One at a time, 9 crystals that contain tellurium are calculated with PBEsol in ABINIT 10.8.3 until one shows an effective electron mass of 0.207 mₑ, within 0.007 mₑ. The minimum direct gap of each candidate is known from earlier calculations and is listed below.

```
candidate      structure  minimum direct gap (eV)
Mg3HgTe3Se           R3m                     0.79
CaPbTe2             R-3m                     1.40
CaIn2Te4             I-4                     1.31
KInTe2            I4/mcm                     1.13
Zn6Te3Se2S            Pm                     0.90
Mg5Te4Se             I-4                     2.29
Zn4TeSe3           P-43m                     0.99
Pb2TeS              Pmm2                     0.34
Li2Te       antifluorite                     3.12
```

Among crystals that contain tellurium, a larger minimum direct gap has mostly gone with a larger effective electron mass in earlier results, and this guides the search. The first candidate is Zn4TeSe3, and its effective electron mass comes out as 0.088 mₑ. Too low a result calls for a larger minimum direct gap, and Mg5Te4Se, with 2.29 eV, gives 0.168 mₑ. A straight line through the last two results puts the target at a minimum direct gap of about 2.92 eV. Of those left, Li2Te comes nearest (3.12 eV), and it gives 0.343 mₑ. No crystal was found. According to the guiding rule and the values computed so far, the wanted structure should have a minimum direct gap between 2.29 eV and 3.12 eV, but no untried candidate has a value in that range. The closest result was the 0.168 mₑ obtained for Mg5Te4Se.